Which strain along [001] under uniaxial stress brings the volume per atom of Ta2As3P (Cm) to 17.111 Å³, within 0.020 Å³? Calculations with PBEsol, done in the unnamed code, settle this. Runs are possible only at -2, -1, 0, +1 and +2 %.

Start at 0 %. The run gives 17.166 Å³. Result so far: too high. From physics, stretching a crystal usually gives it more volume. The search therefore continues with -2 %, which gives 16.974 Å³.

A straight line through the last two runs reaches the target at about -0.6 %. The nearest available setting is -1 %. It gives 17.068 Å³. The target 17.111 Å³ falls between two neighbouring settings, -1 % and 0 %. Neither result is within the tolerance. The search stops here. The nearest result comes from -1 % and is 17.068 Å³. Interpolating linearly, the target would be reached at about -0.6 %.